Setting the volume per atom of HfTeS (P3m1) through the strain along [11-20] under uniaxial stress

Which strain along [11-20] under uniaxial stress brings the volume per atom of HfTeS (P3m1) to 25.31 Å³? We accept anything within 0.03 Å³. To find out, we run PBE+D3(BJ) in GPAW. The catch is that runs exist for -2, -1, 0, +1 and +2 % and for nothing in between.

We start at 0 %. The result is 25.13 Å³. The value came out too low. What we know is that stretching a crystal usually gives it more volume. So +2 % is the sensible next step. It gives 25.44 Å³. Use the last two points for a linear estimate. That gives about +1.2 %. The available setting nearest to it is +1 %, with 25.29 Å³. This is close enough to 25.31 Å³. We are done, after three runs.